For CoSi2 (fluorite), the volume per atom depends on the pressure. Using MACE-MPA-0 in MACE, we search for the pressure that gives 12.39 Å³, within 0.06 Å³. Consider only 0, 5, 10, 15 and 20 GPa, since runs at any other setting are not possible here.

Start with 20 GPa. The result is 11.87 Å³.
With the value too low, the next setting is chosen on the side indicated by the fact that pressure lowers the volume per atom. This is 10 GPa, and the result is 12.38 Å³.
This meets the target of 12.39 Å³ within the tolerance. The search ends after two runs.